The biaxial strain in the (0001) plane is varied until the calculated minimum direct gap of ScZnGaO4 (R3m) comes within 0.01 eV of 2.85 eV. All runs use r2SCAN in VASP 6.6.1. Calculations can be carried out only at the following settings: -1.2, 0, +1.2 and +2.4 %.

A first calculation at 0 % gives a value of 2.89 eV. The result exceeds the target, but one run does not indicate the direction of change. A second run at +2.4 % gives 2.96 eV. A linear estimate from the last two runs places the target near -1.4 %. The closest available setting is -1.2 %, which gives 2.86 eV. This satisfies the tolerance. In total the search comprised three runs.